Using the unnamed code with r2SCAN, we looked for the biaxial strain in the (001) plane at which SnO2 (rutile) attains a density of 6.76 g/cm³, accepting results within 0.01 g/cm³. Runs are available at -1.6, -0.8, 0, +0.8 and +1.6 % and at no other settings.

Beginning at 0 %, we find 6.90 g/cm³.

The value so far is too high. Since stretching a crystal usually lowers its density, the next run moved to +1.6 %, which gave 6.76 g/cm³.

This is close enough to 6.76 g/cm³ to satisfy the tolerance, and the search stops at this point.